The task is to pick out, among 11 crystals that contain chlorine, one with a mean nearest-neighbour distance of 2.63 Å, within 0.07 Å. Each candidate is calculated in turn with MACE-MPA-0 in MACE 0.3.16.

For every candidate, the mean atomic mass is known in advance and given in the following table.

```
candidate          structure  mean atomic mass (u)
CaCdAsCl               P-6m2                  65.7
CsNiCl3             P6_3/mmc                  59.6
In2ICl                P4/mmm                  98.0
NaTlCl3                Fm-3m                  66.7
BaICl           half-Heusler                  99.9
Ca2Br3Cl                  Pm                  59.2
Sc2MnS4Cl2            I4/mmm                  38.2
CsSnPbCl5               Fmmm                  79.5
NaClO4                 F-43m                  20.4
Li2HClO                 Pnma                  13.3
KPbCl3      cubic perovskite                  70.5
```

Past results for crystals that contain chlorine suggest that a higher mean atomic mass mostly comes with a larger mean nearest-neighbour distance. The search leans on that tendency when picking candidates.

To start with, BaICl is calculated and gives 3.43 Å. The value lies above the target. A lower mean atomic mass is needed, and CsNiCl3, with 59.6 u, gives 2.67 Å. That falls inside the tolerance, so this is the crystal the search set out to find.